Looking through crystals of space group P-3m1 for a given band gap

This section describes a search among 8 crystals of space group P-3m1 for a band gap of 1.13 eV, allowing 0.05 eV. Candidates are calculated one at a time with LDA in FLEUR MaX-R8.1. These calculations start from structures relaxed with HSE06+D3, not with the method used for the properties themselves.

For every candidate we already know the mean atomic mass, as given in the following table.

\begin{tabular}{lr}
\hline
candidate & mean atomic mass (u) \\
\hline
Al2Cd2Se5 & 75 \\
Bi4As2Se3 & 136 \\
Mg2Sc2Te2S3 & 54 \\
Bi4Sb2Se3 & 146 \\
Zn2Al2Se5 & 64 \\
Ca2Al2Se5 & 59 \\
Bi4P2Se3 & 126 \\
Mg2Al2Te2S3 & 50 \\
\hline
\end{tabular}

The search is guided by a trend seen in earlier results for crystals of space group P-3m1, namely that those with a higher mean atomic mass mostly have a smaller band gap.

The search opens with Ca2Al2Se5, which gives 0.60 eV.

To raise the value, the next candidate is Mg2Al2Te2S3, with a lower mean atomic mass, namely 50 u. Its result is 2.14 eV.

If the value changed linearly with the mean atomic mass, the target would lie at about 56 u. Of the candidates still open, Mg2Sc2Te2S3 (54 u) is the closest, and it gives 1.56 eV.

Here the search stops with no hit. The rule behind the search, applied to the results gathered so far, calls for a mean atomic mass between 54 u and 59 u. No candidate left untried lies between these bounds. The best result obtained is still that of Mg2Sc2Te2S3, which gave 1.56 eV.